# Which share of Ta replaced by Nb sets the formation energy of Ta6Fe7 (R-3m) to a given value

Target: formation energy of Ta6Fe7 (R-3m) equal to -0.1799 eV/atom within 0.0030 eV/atom, varying share of Ta replaced by Nb. Method PBEsol, code VASP. There are no runs outside 0, 16.7, 50, 83.3 and 100 %, so intermediate settings cannot be checked.

I began at 50 % and got -0.2031 eV/atom.

That is too low, and one run does not show which direction helps, so I ran 83.3 % as well: -0.1811 eV/atom. That is close enough to -0.1799 eV/atom to be within the tolerance, so no further runs are needed.